## Picking a crystal by its extinction coefficient at 589 nm from crystals that contain silicon

The goal is an extinction coefficient at 589 nm of 0.9, to within 0.1, among 11 crystals that contain silicon. Candidates are calculated one after another with PBEsol in VASP 6.6.1. Table: band gap of each candidate, from earlier calculations.

```
candidate	band gap (eV)
Mg3Cd5Si4 (P-43m)	0.00
Si2PN3 (P2_1)	1.81
CuAgHgSiSe4 (I-4)	0.00
Fe2CoSi (F-43m)	0.00
FeRuSi4 (P4/mmm)	0.00
SiN2 (Pa-3)	5.09
MgSiP2 (I-42d)	1.15
FeRuSi4 (Pmma)	0.00
CdCu2SiTe4 (Ama2)	0.21
MgSiAs2 (I-42d)	1.06
Si3Sn3N8 (Pm)	1.42
```

Earlier results for crystals that contain silicon show that those with a larger band gap mostly have a lower extinction coefficient at 589 nm. This guides the choice of candidates. FeRuSi4 (P4/mmm) comes first and gives 1.9. The result is above the target. We move to a larger band gap and take MgSiAs2 (1.06 eV), which gives 0.3. From the last two results, a linear estimate puts the target near a band gap of 0.66 eV. The next candidate is therefore CdCu2SiTe4, with 0.21 eV. It gives 1.0. It meets the target 0.9, and the search ends with this crystal.